Screening films that contain antimony by ionisation energy

The search covers 9 films that contain antimony and looks for an ionisation energy of 4.629 eV ± 0.010 eV. Each candidate gets its own PBE calculation in CP2K 2026.2. All structures were relaxed with PBEsol before these calculations. The table lists the band gap of every candidate, taken from earlier calculations.

```
candidate,crystal structure,film,band gap (eV)
GaInSbAs(11-20),R3m,6.5 Å,0.212
ZnSb(010),Pbca,3.8 Å,0.949
Sc2Sb2Te5Se(010),Cm,8.0 Å,0.332
Ga2In3Sb5(100),C2,10.1 Å,0.808
Ga3Sb2As(11-20),P3m1,8.5 Å,0.692
AlInSbN(11-20),P3m1,3.9 Å,1.540
AlIn2Sb2As(100),Imm2,4.4 Å,1.284
Ga3SbAs2(100),I-4m2,8.2 Å,0.672
GaAlSb2(11-20),P3m1,8.7 Å,0.972
```

Earlier results on films that contain antimony guide the selection. Where the band gap is larger, the ionisation energy is mostly higher as well.

1. The first candidate is AlIn2Sb2As(100), with an ionisation energy of 4.920 eV.
2. The value is too high. Next comes Ga3SbAs2(100), with a smaller band gap of 0.672 eV, and it gives 4.627 eV.

This crystal meets the target of 4.629 eV. The search ends after two runs.